The volume per atom of SiGeSn2 (C2/m) and the biaxial strain in the (100) plane that delivers it

Our target is a volume per atom of 28.929 Å³ for SiGeSn2 (C2/m), within 0.100 Å³, and the setting to vary is the biaxial strain in the (100) plane. Each run is a PET-MAD-S 1.6 calculation in UPET. The calculations can only be run at a fixed set of settings, however: 0, +1.5, +3 and +4.5 %.

We begin at 0 %, which yields 27.701 Å³. So far the value is too low. Since stretching a crystal usually gives it more volume, the next setting to try is +3 %, which gives 28.973 Å³. That is within the tolerance, so the search stops here. Between the runs, an interpolation puts exactly 28.929 Å³ at about +2.90 %.